### On the choice of pressure that gives LaAl2BiO6 (P4_2/mcm) a desired lattice parameter c

The question here is at which pressure the lattice parameter c of LaAl2BiO6 (P4_2/mcm) reaches 7.46 Å, within 0.01 Å, and calculations with r2SCAN in the unnamed plane-wave code are used to answer it. At our disposal are runs at the settings 0, 4, 8, 12 and 16 GPa and at no others, and it is within this set that the answer has to be found.

At 0 GPa, the starting point, the result is 7.63 Å. It is known that pressure usually shortens the lattice parameters. With the current value too high, this fixes the side on which the search must continue, and the run with 8 GPa returned 7.54 Å. A linear estimate from the last two results places the target at about 15.1 GPa, so the next run is made at 16 GPa, the closest setting available, and gives 7.46 Å. The result falls within the tolerance of the target, and the search is complete after three runs.